# Tuning the minimum optical phonon frequency of C (single layer) by strain along the line at right angles to a shortest lattice vector under uniaxial stress

This protocol describes a search for the strain along the line at right angles to a shortest lattice vector under uniaxial stress at which the minimum optical phonon frequency of C (single layer) equals 885.0 cm⁻¹ within 0.6 cm⁻¹. All runs use PET-OMAD-S in UPET 0.3.1. In this protocol, the allowed settings are fixed to 0, +1.2, +2.4 and +4.8 %. Intermediate settings cannot be run.

We start at 0 % and obtain 873.9 cm⁻¹.

The first run used a setting at one end of the available range, and its result came out too low. Only settings on one side are left to try, so the next run uses +1.2 %. It gives 877.0 cm⁻¹.

From a linear estimate through the two most recent runs, the target should lie at about +4.3 %. The next run is at +4.8 %, the nearest available setting, and gives 885.0 cm⁻¹.

With this, the target of 885.0 cm⁻¹ is met within the tolerance, and the search stops.

All of the runs discussed so far are gathered below, in the order in which they were made.

```json
[
  {"strain (%)": 0, "min. optical phonon at Γ (cm⁻¹)": 873.9},
  {"strain (%)": 1.2, "min. optical phonon at Γ (cm⁻¹)": 877.0},
  {"strain (%)": 4.8, "min. optical phonon at Γ (cm⁻¹)": 885.0}
]
```